## Searching crystals of space group P3m1 for a target minimum direct gap

Which of 9 crystals of space group P3m1 had a minimum direct gap of 0.5 eV, within 0.1 eV? To find out, we calculated the minimum direct gap of one candidate at a time, using PBEsol in VASP. We did not relax the structures in this step. They had already been relaxed with r2SCAN. To guide the search, we used the mean atomic mass, which was already known for all candidates. The table below gives it.

| candidate | mean atomic mass (u) |
|---|---|
| Ti2Si3C5 | 24.0 |
| Ge2SnTe2Se | 99.7 |
| AlGa3In2N6 | 45.8 |
| Ga5InN6 | 45.6 |
| SrGaSiH | 46.6 |
| ScInN2 | 46.9 |
| SiC | 20.0 |
| AlBPN | 20.7 |
| HfSi2GeO8 | 36.3 |

Among crystals of space group P3m1, a higher mean atomic mass had mostly gone together with a smaller minimum direct gap in earlier results. This pattern helped us decide which candidate to try.

1. Our first calculation was for Ti2Si3C5, which gave 1.2 eV.
2. Since the value was too high, the next candidate needed a higher mean atomic mass. We took HfSi2GeO8 (36.3 u), which gave 4.1 eV.
3. With HfSi2GeO8 the value went the wrong way, even though the rule of thumb said otherwise. The mean atomic mass was clearly not the only factor. We kept searching. Since the value was too high, the next candidate needed a higher mean atomic mass. We took Ge2SnTe2Se (99.7 u), which gave 0.5 eV.

Its result fell within the tolerance of the target, and we ended the search after three runs.